**Finding the shear strain between [001] and [110] that gives RuSi (CsCl type) a chosen maximum zone-centre phonon frequency without LO shift**

We want to find the shear strain between [001] and [110] at which RuSi (CsCl type) has a maximum zone-centre phonon frequency without LO shift of 265 cm⁻¹, give or take 2 cm⁻¹. To do so, we run calculations with r2SCAN in VASP. The calculations can only be carried out at a fixed set of settings, namely 0, +1.2, +2.4 and +3.6 %.

A first calculation at +3.6 % yields 281 cm⁻¹.

The first run already used a setting at one end of the available range, and its result came out too high. That leaves only settings on one side to try, so the next run uses +1.2 %. It gives 248 cm⁻¹.

If the result changed in a straight line, the target would lie at about +2.4 %. The run at +2.4 %, the nearest available setting, gives 265 cm⁻¹.

This is close enough to the target of 265 cm⁻¹, so the search stops after three runs.